### Matching a required formation energy within a set of crystals that contain indium

Which of 8 crystals that contain indium reaches a formation energy of -0.50 eV/atom within 0.02 eV/atom? I address this with WC calculations in GPAW 26.7.0, one candidate after another.

I use the known mean atomic mass of the candidates, given below, to guide the search.

| candidate | structure | mean atomic mass (u) |
|---|---|---|
| LiInSe | P4/mmm | 66.91 |
| GaIn2Sb2As | Imm2 | 102.97 |
| LiInO | P4/mmm | 45.92 |
| LiInS | P4/mmm | 51.27 |
| In2CuAg | P-3m1 | 100.26 |
| InSb | zinc blende | 118.29 |
| In3Pt2 | P-3m1 | 146.92 |
| GaIn2Sb3 | Imm2 | 110.77 |

For crystals that contain indium, earlier results indicate that the formation energy is mostly higher where the mean atomic mass is higher. This guides my choice.

The first candidate is GaIn2Sb2As, for which I obtain -0.10 eV/atom. The result exceeds the target. I therefore choose LiInSe, whose mean atomic mass is lower at 66.91 u, and obtain -0.49 eV/atom. The value agrees with -0.50 eV/atom within the tolerance, so this crystal is the answer to the search.